The question addressed here is which of 9 crystals that contain palladium has a density of 7.27 g/cm³, within 0.20 g/cm³. The density is calculated for one candidate at a time with PBEsol in SIESTA.

For all candidates, the mean atomic mass is available beforehand and appears in the table that follows.

| candidate | structure | mean atomic mass (u) |
|---|---|---|
| FeCoNiPd | Pmmm | 69.97 |
| NiAg4PdSn2 | Pm | 104.25 |
| Pd2As3P | P1 | 78.10 |
| NiPdSi2 | P2_1 | 55.32 |
| PdBi | NiAs type | 157.70 |
| FePd | CsCl type | 81.13 |
| InNi3PdBi | P3m1 | 101.05 |
| In2PdSn2 | I4mm | 114.70 |
| Zn2NiPd | Pmmm | 73.97 |

Earlier results for crystals that contain palladium show that those with a higher mean atomic mass mostly have a higher density, and this tendency guides the choice of candidates.

For In2PdSn2, the first candidate, the density is found to be 8.27 g/cm³. As the result is too high, NiAg4PdSn2 is chosen next, its mean atomic mass of 104.25 u being lower. It produces 10.31 g/cm³. For NiAg4PdSn2, the result moved away from the target in spite of the rule of thumb. Evidently the mean atomic mass is not all that matters, and further candidates are considered. Since the value exceeds the target, the search turns to a crystal with a lower mean atomic mass, namely NiPdSi2 (55.32 u). The result is 7.25 g/cm³. With 7.25 g/cm³, NiPdSi2 satisfies the target of 7.27 g/cm³, after three runs.